The question addressed was which of 13 crystals that contain molybdenum attains a transverse speed of sound of 3.00 km/s, within 0.05 km/s. The transverse speed of sound was calculated successively for single candidates, using SevenNet-0 with SevenNet 0.13.0.

The mean atomic mass was available for every candidate in advance and is tabulated below.

| candidate | mean atomic mass (u) |
|---|---|
| ZrHfMo2N4 (Pmm2) | 64.7 |
| TaWMoSi6 (Cm) | 69.9 |
| MgMoO4 (Cmcm) | 30.7 |
| Nb2Co3Mo (R-3m) | 76.4 |
| NbNi6Mo (P-6m2) | 67.6 |
| NbCo10Mo (R-3) | 64.8 |
| Ta2Mo3 (I4/mmm) | 129.9 |
| TaCo5IrMo (Amm2) | 95.5 |
| HfTiMo2Si8 (P2) | 53.6 |
| MoSn3TeS7 (R3m) | 67.0 |
| AlCo2Mo (P4/mmm) | 60.2 |
| WMo3N4 (C2/m) | 66.0 |
| HfTiMo2N4 (Pmm2) | 59.3 |

Among crystals that contain molybdenum, a higher mean atomic mass has mostly been found together with a lower transverse speed of sound in earlier results. The choice of the next candidate is guided by this.

1. The search was started with HfTiMo2Si8. Its transverse speed of sound was found to be 2.93 km/s.
2. The value falls short of the target. Accordingly, MgMoO4, whose mean atomic mass is lower at 30.7 u, was calculated next and yielded 3.00 km/s.

This crystal meets the tolerance and is recorded as the result of the search, which required two runs.